**Dependence of the uniaxial stress of Ge2SnTe2Se (Cm) on strain along [010] under uniaxial stress**

At which strain along [010] under uniaxial stress does the uniaxial stress of Ge2SnTe2Se (Cm) reach -0.429 GPa, within 0.090 GPa? r2SCAN calculations in GPAW are used to find out. Runs are available only at -1.5, -0.75, +0.75 and +1.5 %.

At -1.5 %, the starting point, the result is -0.907 GPa.

Because more stretching needs more tensile stress, a value that is too low calls for a move toward +0.75 %. That run gives 0.474 GPa.

A linear estimate from the last two runs puts the target near -0.72 %. The closest setting available is -0.75 %, and it yields -0.450 GPa.

This is within the tolerance, and the search ends.